### Finding the biaxial strain in the (001) plane that gives BP (zinc blende) the minimum direct gap we want

Which biaxial strain in the (001) plane gives BP (zinc blende) a minimum direct gap of 2.902 eV, to within 0.020 eV? We find out by calculating with GFN1-xTB in tblite 0.8.0. We can only run calculations at 0, +0.8, +1.6 and +2.4 %, so those are the settings we have to work with.

Our first try is at +2.4 %, and it comes out at 2.761 eV. Starting at an end of the range, we get a value that is too low. That leaves one direction to search in. +0.8 % comes next and gives 3.038 eV. A straight line through the last two runs hits the target at about +1.59 %. The nearest setting we can use is +1.6 %, and it gives 2.898 eV. So +1.6 % is our answer, with 2.898 eV. It takes three runs to get there.